### Tuning the uniaxial stress of In4As3P (R3m) by strain along [11-20] under uniaxial stress

At which strain along [11-20] under uniaxial stress does In4As3P (R3m) reach a uniaxial stress of 1.013 GPa, within 0.200 GPa? We answer this with r2SCAN calculations in VASP. The available settings are -2.4, -1.2, +1.2 and +2.4 %, and runs are limited to these.

First, at +2.4 %: 1.848 GPa. So far the result is too high. Given that more stretching needs more tensile stress, -1.2 % is the natural next step, and it gives -1.011 GPa. Linearly, the last two runs point to about +1.3 %. Running at +1.2 %, the nearest available, yields 0.948 GPa. Since this falls within the tolerance, no further run is needed.